Among 12 crystals that contain lead, which one has a minimum direct gap of 0.632 eV (within 0.080 eV)? We compute candidates singly with vdW-DF-cx in SIESTA. The table below lists the mean nearest-neighbour distance for each candidate, taken from earlier calculations.

| candidate | structure | mean nearest-neighbour distance (Å) |
|---|---|---|
| HgPbTeSe | R3m | 2.84 |
| PbSnS2 | P4mm | 2.81 |
| PbTiO3 | cubic perovskite | 2.13 |
| Ba2HfPbO6 | P4/mmm | 2.26 |
| Cs2PbO3 | Cmc2_1 | 2.41 |
| HfPbO3 | P4mm | 2.16 |
| ZrTi2Pb3O9 | P-3m1 | 2.13 |
| PbF2 | Pnma | 2.49 |
| HfPbO3 | cubic perovskite | 2.24 |
| PbTiO3 | P4mm | 2.04 |
| PbSnS2 | Pmc2_1 | 2.71 |
| PbF4 | I4/mmm | 2.09 |

To choose candidates, we use a trend from earlier results: among crystals that contain lead, a larger mean nearest-neighbour distance mostly comes with a smaller minimum direct gap.

PbTiO3 (cubic perovskite) comes first. Its minimum direct gap is 1.661 eV. The result exceeds the target. Next comes Cs2PbO3, whose mean nearest-neighbour distance is larger at 2.41 Å, and it yields 1.415 eV. That is too high, so we take a crystal with a larger mean nearest-neighbour distance: PbSnS2 (Pmc2_1), with 2.71 Å. It gives 0.867 eV. A linear estimate from the last two results suggests a mean nearest-neighbour distance of roughly 2.84 Å. The closest remaining candidate is HgPbTeSe (2.84 Å), which yields 0.590 eV. With this the target 0.632 eV is reached, and this crystal is our answer. The search uses four runs.